Crystals that contain copper: selection by minimum direct gap

Question: which of 13 crystals that contain copper has a minimum direct gap of 0.311 eV, within 0.070 eV? The minimum direct gap is calculated with rSCAN in GPAW 26.7.0, one candidate at a time. Lattice parameters and atomic positions come from an earlier relaxation with PBE.

The following table gives the mean atomic mass, known beforehand, for every candidate.

```
candidate    structure  mean atomic mass (u)
ScCuF4            R-3m                    31
ScInCu2O4        P-3m1                    44
Li2CuBr2Cl        P3m1                    45
AlCuS2           I-42d                    39
Na2CuBr2Cl        P3m1                    51
GaInCu2S4          I-4                    55
GaCuAsCl    I2_12_12_1                    61
ScCuTe2           R-3m                    91
GaInCu2Te4         I-4                   103
CuAg2Br2Cl        P3m1                    79
CuInS2           I-42d                    61
AlInCu2O4        P-3m1                    42
GaCuSe2          I-42d                    73
```

For crystals that contain copper, earlier results indicate that the minimum direct gap is mostly smaller when the mean atomic mass is higher. This is used to select candidates.

The first candidate is ScInCu2O4. Its minimum direct gap comes out as 1.365 eV. Since the result exceeds the target, the search turns to GaCuSe2, whose mean atomic mass is higher, at 73 u. Its result is 0.306 eV. This meets the target within the tolerance, and the search among the crystals ends here.